Sought is the biaxial strain in the (0001) plane at which RhRu3 (P-6m2) has a density of 12.44 g/cm³, within 0.01 g/cm³. Calculations with PBE in the unnamed plane-wave code are used. Results can be obtained at -1.5, -1, -0.5 and 0 % and at no intermediate or additional settings.

The first run, at 0 %, gives 12.18 g/cm³. It is known that stretching a crystal usually lowers its density. With the current value too low, −1 % was therefore chosen next, and 12.35 g/cm³ was obtained. A straight line through the last two runs reaches the target at about −1.53 %. The nearest available setting is −1.5 %, which gives 12.44 g/cm³. With this, 12.44 g/cm³ is matched within the tolerance after three runs, and the search is closed.

Listed below are all of the runs mentioned, in the order in which they were performed.

| strain (%) | density (g/cm³) |
|---|---|
| 0 | 12.18 |
| −1 | 12.35 |
| −1.5 | 12.44 |